# Screening crystals of three elements for a chosen value of formation energy

We search 14 crystals of three elements for a formation energy of -1.553 eV/atom, within 0.090 eV/atom, calculating one candidate at a time with PBE+U in VASP. The table below gives the mean atomic mass of each candidate, which is already known.

| candidate | structure | mean atomic mass (u) |
|---|---|---|
| EuGa8Cu4 | Fmmm | 74.15 |
| EuAu4Sb12 | Im-3 | 141.23 |
| Eu3Ir3Sb4 | I-43d | 151.96 |
| EuAl8Fe4 | I4/mmm | 45.48 |
| EuVGe3 | P6_3/mmc | 84.16 |
| Cs6Fe2O5 | C2/m | 76.09 |
| Rb3V2F9 | P6_3/mmc | 37.80 |
| Rb2V6O13 | C2/m | 32.60 |
| Li3Gd2Os | P6_3/mmc | 87.59 |
| Gd6Al16Os7 | Fm-3m | 93.34 |
| K4CoO3 | Cc | 32.92 |
| Fe4OF7 | Pc | 31.03 |
| Fe2Co3O5 | C2/m | 36.85 |
| Gd3Ga8Cu3 | Immm | 87.16 |

Since earlier results for crystals of three elements show that a higher mean atomic mass mostly comes with a higher formation energy, we choose the next candidate with this in mind.

We start with EuGa8Cu4 and obtain a formation energy of -0.195 eV/atom. The value is too high. A lower mean atomic mass should help, so we take Fe4OF7, whose mean atomic mass is 31.03 u, and obtain -2.450 eV/atom. A straight line through the last two results puts the target at a mean atomic mass of about 48.18 u. Of the candidates left, EuAl8Fe4 comes nearest with 45.48 u, and it gives -0.332 eV/atom. On a straight line through the last two points, the target corresponds to a mean atomic mass of about 37.15 u. We therefore take Fe2Co3O5, whose mean atomic mass of 36.85 u is the closest left, and obtain -1.277 eV/atom. The linear estimate from the last two results is a mean atomic mass of roughly 34.33 u. Among those left, K4CoO3, at 32.92 u, is nearest, and its calculation gives -1.398 eV/atom. The result is too high, so we pick Rb2V6O13, which has a lower mean atomic mass of 32.60 u. Its calculation gives -2.441 eV/atom. After six runs, the search stops without finding the crystal it was meant to find. The rule behind the search and the values obtained so far place the wanted mean atomic mass between 32.60 u and 32.92 u, but no remaining candidate has a mean atomic mass in that range. Of the crystals computed, K4CoO3 came closest, with -1.398 eV/atom.